# Strain along [010] under uniaxial stress and the transverse strain of TaW2Mo (P2/m)

Question: at which strain along [010] under uniaxial stress does the transverse strain of TaW2Mo (P2/m) reach 0.637 %, within 0.060 %? Answered by calculations with EAM in LAMMPS 22 Jul 2025. Only the settings -2, -1, +1 and +2 % are available for calculation.

First result, at +1 %, is −0.288 %.

It is known that a crystal that is stretched in one direction usually shrinks across it. With the value too low, the search moves to −1 %, which gives 0.304 %.

A straight line through the last two runs reaches the target at about −2.1 %. The nearest available setting is −2 %, which gives 0.626 %.

That meets the target: −2 %, with 0.626 %, after three runs.